## On the strain along [010] under uniaxial stress at which TiS3 (P2_1/m) attains a prescribed minimum direct gap

We seek the strain along [010] under uniaxial stress at which TiS3 (P2_1/m) attains a minimum direct gap of 1.32 eV, within 0.02 eV, using HSEsol calculations in VASP. The calculations start from structures that had been relaxed with PBE+D3(BJ). Calculations are, however, available only at 0, +1.5, +3 and +4.5 %, so the answer must be drawn from these settings alone.

The first run, at 0 %, gives 1.09 eV.

At the extreme setting tried first, the value came out too low. This leaves only the settings on one side of it, and of these +3 % is the next to be tried, yielding 1.31 eV. With the target met to within the tolerance, nothing further is required.